At which thickness of a film with (11-20) faces does the band gap of MgCdTe2 (P3m1) reach 2.06 eV, within 0.04 eV? Calculations with LDA in SIESTA answer this. The available settings are limited to 4.6, 6.9, 9.1 and 11.4 Å.

At 9.1 Å, the first result is 2.17 eV. The value is above the target. To find the direction, a second run is made at 11.4 Å, giving 2.03 eV. This is within the tolerance. The search ends after two runs.